From a set of 14 crystals of three elements, a crystal with a Young's modulus of 49 GPa, within 9 GPa, is to be found. For this, MACE-MPA-0 calculations in MACE are carried out on one candidate after another.

The volume per atom of each candidate is known from earlier calculations and is listed below.

| candidate | volume per atom (Å³) |
|---|---|
| Cs2PbCl6 (Fm-3m) | 36.424 |
| AlGe2Sn (Pmm2) | 21.288 |
| ZnAl5O8 (F-43m) | 9.508 |
| Cd4SeS3 (P-43m) | 27.220 |
| Ni4Bi3Sb (P-3m1) | 19.433 |
| Nb6InPb (Pm-3) | 19.232 |
| LiInS2 (R3m) | 21.012 |
| AlIn5Ni3 (P3m1) | 19.458 |
| Ti3MoSi2 (Fmm2) | 15.017 |
| AlGa4P5 (I-4) | 20.871 |
| ZrRuN (Pmn2_1) | 13.315 |
| Zn5FeO6 (Cm) | 12.563 |
| TiTaSi2 (Immm) | 15.100 |
| Fe2CoNi (I4/mmm) | 11.493 |

For crystals of three elements, the Young's modulus is mostly lower where the volume per atom is larger, according to earlier results. This relation informs the selection.

1. The search starts with AlIn5Ni3, for which the calculation gives 87 GPa.
2. This is above the target, so a crystal with a larger volume per atom is taken next. The choice is AlGe2Sn, whose volume per atom is 21.288 Å³, and it gives 55 GPa.

This crystal is therefore the one sought, and the search ends here.